## Which of the crystals of three elements has the target volume per atom?

The aim is to find, among 10 crystals of three elements, one whose volume per atom is 32.1 Å³ to within 0.8 Å³. Each candidate is calculated in turn with MACE-MPA-0, using MACE.

We already have the mean atomic mass for all candidates, as listed below.

\begin{tabular}{lr}
\hline
candidate & mean atomic mass (u) \\
\hline
TiAl2W (Cmmm) & 71 \\
MgCd4O5 (R3m) & 55 \\
Ta4WC5 (R-3m) & 97 \\
Mg4Ta2S9 (P-3c1) & 50 \\
Al4NiHg (R-3m) & 61 \\
B4AsN3 (P-43m) & 20 \\
RbAu3Se2 (P-3m1) & 139 \\
Lu2Sc2Si3 (P-6m2) & 75 \\
In5Sb2As3 (Cm) & 104 \\
Fe9NiPd2 (P4/mmm) & 65 \\
\hline
\end{tabular}

Earlier results for crystals of three elements show that those with a higher mean atomic mass mostly have a larger volume per atom, which helps choose where to look next. We start with MgCd4O5, which gives a volume per atom of 16.1 Å³. Too low a value calls for a higher mean atomic mass. The candidate In5Sb2As3, with 104 u, is calculated next and gives 32.2 Å³. That fits the target of 32.1 Å³, so this crystal is the answer.